We want the biaxial strain in the (001) plane at which the minimum direct gap of BaSrZr2O6 (P4/mmm) comes to 3.62 eV, give or take 0.01 eV. Calculations with BLYP in Quantum ESPRESSO should tell us. We did not relax the structures in this step. That had already been done with r2SCAN. Keep in mind that the calculations can only be done at 0, +1, +2 and +3 %.

The first run, at +2 %, gives 3.47 eV.

Too low so far. One run is not enough to know which way to go, so a second one at 0 % follows, giving 3.62 eV.

Good enough: it is inside the tolerance band around 3.62 eV, so no further runs are needed.